Our goal is a crystal with a net spin moment per atom of 4.99 μB, within 0.08 μB, chosen from 11 crystals that contain palladium. The calculations use PBE+U in VASP 6.6.1, and we run them for one candidate at a time.

Here are the candidates together with their volumes per atom, taken from earlier calculations.

```
candidate           volume per atom (Å³)
Na2Co3PdO6 (C2/m)                  14.53
K2Co3PdO6 (C2/m)                   16.59
Eu2Pd7P4 (Pmn2_1)                  17.37
Na2Mn3PdO6 (P-1)                   15.44
Eu3Pd6Ge2 (Im-3m)                  20.87
Eu9PdW4 (P6_3/mmc)                 31.88
GdAlPd2 (Pnma)                     19.02
LiVPd2O4 (P4/nmm)                  12.46
MnPdAs2O7 (C2/c)                   15.26
Eu4Pd5P5 (Cmcm)                    20.17
Eu6Al16Pd7 (Fm-3m)                 19.18
```

Earlier results for crystals that contain palladium show that those with a larger volume per atom mostly have a larger net spin moment per atom as well. We can use this to guide our choice among the candidates.

First we take Na2Co3PdO6, for which the net spin moment per atom is 0.25 μB. Since the value is too low, a crystal with a larger volume per atom is chosen next. This is Eu9PdW4, with 31.88 Å³, and it gives 5.03 μB. Eu9PdW4 meets the target with 5.03 μB. The search took two runs.